The lattice parameter c of TlBAsP (R3m) should come to 19.660 Å, within 0.020 Å. The share of As replaced by Ge that achieves this is sought with PET-OMAD-S in UPET 0.3.1. Runs are possible only at 0, 7.69, 14.29 and 25 %.

A first calculation at 25 % returns 19.918 Å. Already at an end of the range, the first run gave a value that is too high. That leaves settings on one side only. Next is 7.69 %, which gives 19.654 Å. This lies within the tolerance. Done in two runs. Exactly 19.660 Å lies at about 8.08 %, interpolating between runs.